This protocol describes a search for the pressure at which the density of TiCu (WC type) equals 6.91 g/cm³ within 0.02 g/cm³. All runs use PBEsol in VASP 6.6.1. For this question, only the settings 0, 1.5, 3 and 4.5 GPa are open to us in the runs.

We start at 0 GPa and obtain 6.72 g/cm³.

Known from physics: pressure raises the density. With the current value too low, the search moves to 1.5 GPa and obtains 6.81 g/cm³.

Drawing a straight line through the last two results, we expect the target near 3.2 GPa. The closest setting we can use is 3 GPa. It gives 6.88 g/cm³.

The direction was right, but the step was too short. The next run is at 4.5 GPa, further on. It gives 6.96 g/cm³.

The search ends without a match. The settings 3 GPa and 4.5 GPa are neighbours, and the target of 6.91 g/cm³ lies between their results, but neither result is within the tolerance. The closer of the two is 3 GPa, with 6.88 g/cm³. A straight line between the two results reaches the target at about 3.6 GPa.